We want to find the pressure at which the lattice parameter c of SiGe (P-6m2) reaches 13.1243 Å, within 0.0050 Å. To answer this, we run calculations with GFN1-xTB in tblite. We can only run the calculations at 0, 0.5, 1, 1.5 and 2 GPa.

At 1.5 GPa, our first run yields 13.1514 Å. So far the result is too high. We know that pressure usually shortens the lattice parameters. This points to 2 GPa, which yields 13.1267 Å. The run at 2 GPa gives 13.1267 Å and so meets the target. In all, we make two runs.